Finding the biaxial strain in the (100) plane at which GaAlN2 (Pm) reaches a target in-plane stress

The task is to bring the in-plane stress of GaAlN2 (Pm) to -4.8 GPa, within 0.9 GPa, by changing the biaxial strain in the (100) plane. Each run is a PBEsol calculation in VASP. We can only run the calculation at -1.5, -0.75, +0.75 and +1.5 %. No other settings are available.

We start at +1.5 %. The result is 8.0 GPa.

With the value too high, and knowing that more stretching needs more tensile stress, we choose -0.75 %. This run gives -4.4 GPa.

This is close enough to -4.8 GPa. The search ends after two runs.